# Required biaxial strain in the (0001) plane for a given strain normal to the plane of Al6GaN7 (R3m)

Goal: find the biaxial strain in the (0001) plane that brings the strain normal to the plane of Al6GaN7 (R3m) to 1.358 % within 0.100 %, using PET-OMAD-S+D3(BJ) calculations in UPET 0.3.1. The settings open to me are -3, -1.5, +1.5 and +3 %. Nothing in between can be run.

The first run, at +3 %, gives −1.265 %. The value so far is too low. Since a crystal that is stretched in a plane usually gets thinner across it, I moved to +1.5 %, which gave −0.636 %. From the last two runs, a linear estimate points to about −3.3 %, so I chose −3 % as the nearest available setting. It gives 1.356 %. That meets the target within tolerance. I ended the search after three runs.